You wanted to know at which pressure InP (zinc blende) has a density of 4.6 g/cm³, to within 0.1 g/cm³. I ran PBEsol in the unnamed plane-wave code at several settings to find out. Keep in mind that the calculations can only be done at -2, 0, 15 and 30 GPa.

I started at 0 GPa, which gave 4.8 g/cm³. With the current value too high, and given that pressure raises the density, the sensible next step was −2 GPa. It produced 4.6 g/cm³. This lands close enough to the target of 4.6 g/cm³, and the search ended after two runs.